A search through crystals that contain aluminium for a given band gap

Among 9 crystals that contain aluminium, the search looks for one whose band gap comes to 1.755 eV, give or take 0.080 eV, calculating candidates one by one with r2SCAN in GPAW.

For every candidate, the mean atomic mass is known in advance and given in the following table.

```
candidate            mean atomic mass (u)
AlCu6Sn (P-6m2)                     65.87
AlPt (R-3m)                        111.03
La2Al4Cu3Ag3 (Amm2)                 75.00
Al4CoPtIr2 (Cmmm)                   93.30
Ti3Al3C5 (P6_3/mmc)                 25.87
TaNb3Al4O16 (Immm)                  34.32
Al2GaBSb4 (Cm)                      77.69
AlPS4 (I-4)                         31.03
Al4Sb3As (I-42m)                    68.52
```

In earlier calculations on crystals that contain aluminium, a higher mean atomic mass has mostly been accompanied by a smaller band gap, which gives the search a sensible direction.

To start with, Al4CoPtIr2 is calculated and gives 0.000 eV. Being too low, the result points towards a lower mean atomic mass, so AlPS4 is tried next. Its mean atomic mass is 31.03 u, and it yields 2.771 eV. That is too high, so the next candidate should have a higher mean atomic mass: AlCu6Sn, with 65.87 u. It gives 0.000 eV. A linear estimate places the target at a mean atomic mass of around 43.80 u, so the next candidate is TaNb3Al4O16, whose mean atomic mass is 34.32 u. It gives 1.956 eV. After four runs, the search ends without a match. Judging by the results gathered so far and the rule that steered the search, the crystal we are looking for should have its mean atomic mass somewhere between 34.32 u and 65.87 u, yet none of the candidates still untried falls in that window. The nearest result came from TaNb3Al4O16, at 1.956 eV.